The aim here is to find which of 12 crystals that contain oxygen has an elastic constant C11 of 210.2 GPa within 9.0 GPa, calculating the elastic constant C11 with MACE-MPA-0 in MACE for one candidate at a time.

The following table gathers the formation energy of the candidates, taken from earlier calculations.

```json
[
  {"candidate": "GaCuSiSnO6", "structure": "R3", "formation energy (eV/atom)": -1.8089},
  {"candidate": "Zr3HfO8", "structure": "R-3m", "formation energy (eV/atom)": -3.5044},
  {"candidate": "La2AsO2", "structure": "I4/mmm", "formation energy (eV/atom)": -2.7884},
  {"candidate": "Ca2TiSiO6", "structure": "P4/mmm", "formation energy (eV/atom)": -3.1106},
  {"candidate": "ScAlO3", "structure": "cubic perovskite", "formation energy (eV/atom)": -3.0043},
  {"candidate": "PaBa2NdO6", "structure": "Fm-3m", "formation energy (eV/atom)": -3.4008},
  {"candidate": "AlGaIn2Cd2O8", "structure": "R3m", "formation energy (eV/atom)": -1.8427},
  {"candidate": "MgCdO2", "structure": "P-4m2", "formation energy (eV/atom)": -1.9298},
  {"candidate": "NbAlO4", "structure": "P-4m2", "formation energy (eV/atom)": -2.7118},
  {"candidate": "LiBiO2", "structure": "R-3m", "formation energy (eV/atom)": -1.4666},
  {"candidate": "TiAlBi2O6", "structure": "R3", "formation energy (eV/atom)": -2.1952},
  {"candidate": "GdTiSO2", "structure": "P4/mmm", "formation energy (eV/atom)": -2.5187}
]
```

Earlier results for crystals that contain oxygen show that those with a higher formation energy mostly have a lower elastic constant C11, and this guided the choice of candidates.

GdTiSO2 is taken first, and its elastic constant C11 comes to 273.7 GPa.

Being too high, the result leads to TiAlBi2O6, a candidate with a higher formation energy of -2.1952 eV/atom. Its calculation gives 210.3 GPa.

This crystal meets the target within the tolerance and ends the search.